Which of the crystals that contain nitrogen meets a set effective hole mass

The aim was to find which of 14 crystals that contain nitrogen had an effective hole mass of 0.59 mₑ, within 0.04 mₑ. The effective hole mass was calculated for one candidate at a time with r2SCAN in the unnamed plane-wave code.

The band gap of each candidate was known from earlier calculations and is listed below.

```
candidate      structure  band gap (eV)
Mg2AsN3           Cmc2_1            3.3
Ca3MgC4N8           R-3m            4.0
GaIn2B3P3N3         P31m            0.3
YGaBN3              P3m1            2.0
AlGaInN3          P6_3mc            1.3
YSc2N3             P-3m1            0.4
ZrSiN2O             P2_1            3.7
Y3ScAl4In4N12       P3m1            2.0
Sc2AlN3               R3            2.1
Al2GaInN4          P-4m2            2.2
GaInBN3             P3m1            1.2
Sc3Al3GaB5N12       P31m            2.6
Y2ScInN4            R-3m            1.2
HfCdN2              P3m1            1.4
```

Among crystals that contain nitrogen, a larger band gap had mostly gone with a larger effective hole mass in earlier results. The search used this as a guide, within crystals that contain nitrogen only. The first candidate was YSc2N3, with a calculated effective hole mass of 0.36 mₑ. Below target, so the search moved to a larger band gap: Y2ScInN4 (1.2 eV) gave 0.44 mₑ. A straight line through the last two results put the target at a band gap of about 2.7 eV. Of the remaining candidates, Sc3Al3GaB5N12 came nearest (2.6 eV) and gave 0.99 mₑ. A straight line through the two latest results set the target near a band gap of 1.6 eV, so HfCdN2, at 1.4 eV, was calculated next. It gave 0.39 mₑ. The result lay below the target. The next candidate, YGaBN3, had a larger band gap (2.0 eV) and gave 0.60 mₑ. This was the crystal sought, and the search for 0.59 mₑ ended after five runs.